## Finding the share of As replaced by P that gives NaScAg2As2 (P-62m) a chosen longitudinal speed of sound

To find the share of As replaced by P for which the longitudinal speed of sound of NaScAg2As2 (P-62m) is 4.597 km/s (within 0.030 km/s), I ran a series of PET-MAD-S 1.6 calculations in UPET. Only 0, 33.3, 50, 83.3 and 100 % can be used as settings.

I started at 33.3 %, which gives 4.235 km/s. The result falls short of the target, but from one run I cannot tell whether to increase or decrease the setting. A second run at 0 % gives 4.082 km/s. The change went the wrong way. Turning to the other side, at 50 %, gives 4.427 km/s. A linear estimate from the last two points gives about 75 %, so I chose the nearest available setting, 83.3 %. This yields 4.618 km/s. The value is within the tolerance, so the search was complete after four runs.

The following table gives the complete sequence of runs described above.

```json
[
  {"share replaced (%)": 33.3, "longitudinal speed of sound (km/s)": 4.235},
  {"share replaced (%)": 0, "longitudinal speed of sound (km/s)": 4.082},
  {"share replaced (%)": 50, "longitudinal speed of sound (km/s)": 4.427},
  {"share replaced (%)": 83.3, "longitudinal speed of sound (km/s)": 4.618}
]
```